### How biaxial strain in the (001) plane controls the volume per atom of SrCaAsI (Pmm2)

The task: find the biaxial strain in the (001) plane at which the volume per atom of SrCaAsI (Pmm2) comes to 43.310 Å³, within 0.010 Å³. The runs use PBEsol in VASP 6.6.1. The choice of settings is fixed. Calculations can be done at -0.5, 0, +0.5 and +1 %, and at no other values.

First try: 0 %. This gives 43.236 Å³.

We know that stretching a crystal usually gives it more volume. The current value is too low. This points to +0.5 % as the next setting. The result is 43.314 Å³.

This is close enough to 43.310 Å³. The answer is +0.5 %, with 43.314 Å³, after two runs.